Which pressure puts the lattice parameter a of Ni4PdPt3Si8 (Pm) at 7.687 Å, allowing 0.020 Å either way? Runs with PBEsol in VASP 6.6.1 provide the answer. The calculations could be run only at 0, 5, 10 and 20 GPa.

We start at 0 GPa. The result is 7.880 Å. The result is too high. Basic physics says that pressure usually shortens the lattice parameters. This makes 10 GPa the sensible next setting. It returns 7.751 Å. That was the right direction, just too short a step. So we push on to 20 GPa. The result is 7.639 Å. The search stops here with no setting that fits. Neighbouring settings 10 GPa and 20 GPa give results on either side of 7.687 Å. Neither is within the tolerance. Setting 20 GPa comes closest, with 7.639 Å. Linear interpolation puts the target at around 15.7 GPa.

Here are all the runs, in the order they were carried out.

| pressure (GPa) | a (Å) |
|---|---|
| 0 | 7.880 |
| 10 | 7.751 |
| 20 | 7.639 |